**On the share of Y replaced by Sc needed for a given mean nearest-neighbour distance in YB2 (P6/mmm)**

At which share of Y replaced by Sc does the mean nearest-neighbour distance of YB2 (P6/mmm) reach 2.0406 Å, within 0.0020 Å? Calculations with PBEsol in VASP 6.6.1 answer this. Runs could be performed at 0, 25, 50, 75 and 100 % and at no other settings.

Starting at 0 %, the value obtained is 2.1559 Å. With the first run placed at the extreme end of the range and its result too high, the search could only move in one direction. 25 % was therefore tried next, giving 2.1132 Å. The last two runs, joined by a straight line, point to about 68 %. The closest available setting, 75 %, gives 2.0450 Å. Going further in the same direction, a run at 100 % gives 2.0409 Å. The result falls within the tolerance, which concluded the search.